## Search over strain along [010] under uniaxial stress for a target volume per atom in SbSI (Pnma)

Calculations with r2SCAN+rVV10 in VASP 6.6.1 were run to find the strain along [010] under uniaxial stress that brought the volume per atom of SbSI (Pnma) to 30.26 Å³ within 0.02 Å³. The available runs covered -1.2, 0, +1.2 and +2.4 %, and nothing in between or beyond.

A first calculation at 0 % returned 30.14 Å³.

The last result was too low. The next setting, +1.2 %, was chosen on the side indicated by the fact that stretching a crystal usually gives it more volume. It gave 30.25 Å³.

This satisfied the target value, 30.26 Å³, within the tolerance. The search was stopped after two runs.